Finding the biaxial strain in the (0001) plane that gives Zn2Cd3Hg2Te7 (R3m) a set volume per atom

Using PBE in VASP 6.6.1, we searched for the biaxial strain in the (0001) plane giving a volume per atom of 35.2 Å³ for Zn2Cd3Hg2Te7 (R3m), to within 0.1 Å³. The available runs covered 0, +0.75, +1.5 and +2.25 % and no other settings.

The first run, at 0 %, gave 34.5 Å³. The value was too low. Since stretching a crystal usually gives it more volume, the next run used +1.5 %, which gave 35.2 Å³. That result lay close enough to the target of 35.2 Å³, so no further runs were made.